# Locating the biaxial strain in the (0001) plane that yields the required band gap in Ba2TaBiO6 (R-3)

This entry records a search for the biaxial strain in the (0001) plane that brings the band gap of Ba2TaBiO6 (R-3) to 3.743 eV, with a tolerance of 0.007 eV. Each run uses HSE06@PBE in GPAW. The geometries come from an earlier relaxation with PBE. Runs can be carried out at -3, -2, -1 and 0 %, and nowhere in between.

Starting at 0 %, the result is 3.791 eV.

With the first result too high at an end of the range, only one side of the settings was left to try. Setting -2 % came next and yielded 3.742 eV.

This meets the target within the tolerance, so the search is complete after two runs.